Matching a wanted mean nearest-neighbour distance within a set of crystals of space group Cm

This search looks among 9 crystals of space group Cm for one with a mean nearest-neighbour distance of 2.4813 Å, within 0.0300 Å. Candidates are calculated one by one with PBEsol in VASP. The mean atomic mass is known for all candidates. It is listed below.

```
candidate,mean atomic mass (u)
Li2SnTe3,85.9
Zr3SnO8,43.4
AlIn3N4,53.4
Al5CoPt,55.6
ZnGe2SnN4,48.2
MgZn2Cd2HgO6,56.4
AlB6Sb3N4,36.7
In4I2BrCl,103.6
Ge3PbSe4,92.6
```

Among crystals of space group Cm, a higher mean atomic mass mostly goes with a larger mean nearest-neighbour distance. This follows from earlier results and guides the search.

AlIn3N4 is the first candidate. It gives 2.0208 Å. The result is below the target. The next choice is Li2SnTe3, with a higher mean atomic mass of 85.9 u. It gives 2.7012 Å. The value exceeds the target. MgZn2Cd2HgO6, whose mean atomic mass is lower at 56.4 u, is calculated next. It gives 2.0451 Å. This search closes without a result. The target is 2.4813 Å. The results so far place the wanted mean atomic mass between 56.4 u and 85.9 u. No untried candidate has a value there. The best result was 2.7012 Å, for Li2SnTe3.